This search concerns AlAs (zinc blende). We want its elastic constant C12 to come to 63 GPa, within 2 GPa, by choosing the pressure. Each setting is calculated with PBEsol in Quantum ESPRESSO 7.5. The runs are limited to 0, 2, 4 and 8 GPa.

The first setting tried is 0 GPa. It yields 54 GPa. The first run used the setting at one end of the range, and its result was too low. Only settings on one side of it are left. The next run uses 4 GPa. It gives 71 GPa.

The last two runs give a linear estimate of about 2.1 GPa. The nearest available setting is 2 GPa. There we get 63 GPa. The value lies within the tolerance. We stop after three runs.